What biaxial strain in its plane gives NbSe2 (single layer) the film height we are after

At what biaxial strain in its plane does the film height of NbSe2 (single layer) reach 3.443 Å, to within 0.008 Å? Calculations with SevenNet-0 in SevenNet answer the question. The choice is limited, as the calculations can be carried out only at -2.4, -1.2, 0, +1.2 and +2.4 %.

Starting at 0 %, we obtain 3.363 Å. That is too low, and a single run does not show which way to go, so a second is made at +1.2 %. It gives 3.326 Å. Drawing a straight line through the two most recent results puts the target near -2.6 %. We run at -2.4 %, the closest setting on offer, and get 3.443 Å. That lies within the tolerance, and no further runs are needed.

The full sequence of calculations, as described above, is set out in the table below.

```
strain (%),height (Å)
0,3.363
1.2,3.326
-2.4,3.443
```